Protocol: finding a chosen ionisation energy within a set of films that contain nitrogen

The task is to find, among 11 films that contain nitrogen, one with an ionisation energy of 4.613 eV ± 0.100 eV. Candidates are calculated one after another with PBEsol in SIESTA. All calculations start from structures that were relaxed earlier with PBE. Earlier calculations give the band gap for every candidate, as the following table shows.

```
candidate          crystal structure                     film  band gap (eV)
Al5P3N2(11-20)                   R3m                    7.2 Å          1.491
Al2PN(11-20)                     R3m                    6.9 Å          1.321
GaN(110)                 zinc blende                    8.0 Å          1.436
Y2Sc4Al3N9(10-10)                  –    8 Å, Y at the surface          0.405
Ge2SiN4(010)                  P2_1/m                    4.6 Å          0.461
Sc3In2N5(110)                 I4/mmm                    9.2 Å          0.639
YSc2N3(010)                     Immm                    4.7 Å          0.431
ScAlN2(110)                   P4/mmm                    4.3 Å          1.160
YInN2(100)                    P4/nmm                    6.9 Å          0.258
ScAl2Ga3N6(100)                    –  10 Å, Sc at the surface          2.285
Si2N2O(010)                   Cmc2_1                    5.5 Å          2.563
```

A guide for the search comes from earlier results for films that contain nitrogen. Within this group, a larger band gap mostly goes with a higher ionisation energy.

Starting with Al5P3N2(11-20), the calculated ionisation energy is 5.311 eV. The result lies above the target, which points to a smaller band gap. The next candidate is ScAlN2(110), with 1.160 eV, and it gives 3.557 eV. A linear estimate from the last two results places the target near a band gap of 1.359 eV. The closest remaining candidate is Al2PN(11-20), with 1.321 eV, which yields 5.208 eV. The search is concluded at this step. Given the rule that guided it and the values obtained, the band gap sought lies between 1.160 eV and 1.321 eV. Among the candidates that have not been tried, there is none in this range. For comparison, the closest result was that of Al2PN(11-20), at 5.208 eV, after three runs in total.